## Which of the crystals of four elements has the wanted mean nearest-neighbour distance

Using PET-OMAD-S in UPET, we calculate the mean nearest-neighbour distance of 9 crystals of four elements one by one until a value of 2.601 Å, within 0.020 Å, is found.

The known values of the mean atomic mass for all candidates are collected in the table below.

| candidate | mean atomic mass (u) |
|---|---|
| CdHgTeS (R3m) | 118.2 |
| La2ScInO6 (P2_1/c) | 53.4 |
| AlGa4InN6 (P3) | 42.1 |
| NaPdPSe4 (I4/mcm) | 68.0 |
| CuPd5As2P2 (Fmm2) | 80.7 |
| Ti2AlMoC2 (P6_3mc) | 40.4 |
| HfSi5Ge5C (Cm) | 57.8 |
| Na2Mg2CS (Pmm2) | 23.1 |
| Ba2NiPtSe6 (P-3m1) | 100.2 |

For crystals of four elements, earlier results indicate that the mean nearest-neighbour distance is mostly larger where the mean atomic mass is higher. The choice of candidates follows this trend. Our first calculation is for La2ScInO6, and the result is 2.173 Å. To raise the value, the next candidate is CdHgTeS, with a higher mean atomic mass, namely 118.2 u. Its result is 2.608 Å. Since the result falls within the tolerance, the search ends with this crystal.